Calculations with PBEsol in Quantum ESPRESSO are used to identify the biaxial strain in the (001) plane that brings the volume per atom of Hf2Ti2VN5 (I4/mmm) to 10.447 Å³, within 0.020 Å³. Results can be obtained at -1, 0, +1 and +2 %, and at no other settings.

The search begins at 0 %, where the result is 10.112 Å³.

The result so far is too low. The relation that stretching a crystal usually gives it more volume determines the side on which the search continues, and the calculation at +2 % yields 10.439 Å³. The target is thereby reached within the tolerance, and the search closes after two runs.